### Choice of biaxial strain in the (001) plane for a target mean nearest-neighbour distance in Zr2FeBiTe2 (P-4m2)

Problem: at which biaxial strain in the (001) plane does the mean nearest-neighbour distance of Zr2FeBiTe2 (P-4m2) reach 2.941 Å, within 0.006 Å? Calculations with MACE-MPA-0 in MACE answer this. Runs can be carried out at -3, -1.5, 0, +1.5 and +3 % and at no other setting.

The first run, at −3 %, gives 2.848 Å. With the value too low, the next setting is chosen on the side indicated by physics: stretching a crystal usually moves its atoms apart. This gives 0 %, with the result 2.906 Å. A line through the last two points meets the target at about +1.8 %. The run at +1.5 %, the nearest setting, yields 2.939 Å. The tolerance is met, so no further run is needed.